The goal is a mean nearest-neighbour distance of 2.2691 Å, within 0.0300 Å. The candidates are 11 crystals of space group P3m1. We compute them one by one using r2SCAN in GPAW 26.7.0. For each candidate, the mean atomic mass is already known. Here it is:

| candidate | mean atomic mass (u) |
|---|---|
| Li4SeS3 | 25 |
| In6SbAs5 | 99 |
| Zr3Mo3C2N4 | 53 |
| Al2AsP | 40 |
| Cd4SeS3 | 78 |
| Al3In3Sb2N4 | 60 |
| ScAgS2 | 54 |
| Ti3Ta3Al2C4 | 66 |
| In2PN | 69 |
| MoSi3C4 | 29 |
| TiSi2C3 | 23 |

Earlier results for crystals of space group P3m1 show a trend. Those with a higher mean atomic mass mostly have a larger mean nearest-neighbour distance. We use this to guide the choice. We calculate In6SbAs5 first and get 2.6519 Å. That is too high. So we want a crystal whose mean atomic mass is lower. We take Al3In3Sb2N4, with a mean atomic mass of 60 u. It gives 2.2272 Å. Fit a line through the two latest results. It suggests a mean atomic mass of roughly 64 u. Among the rest, Ti3Ta3Al2C4 is closest with 66 u. That gives 2.2587 Å. That is close enough to the target. This crystal is the one, and it took three runs to find.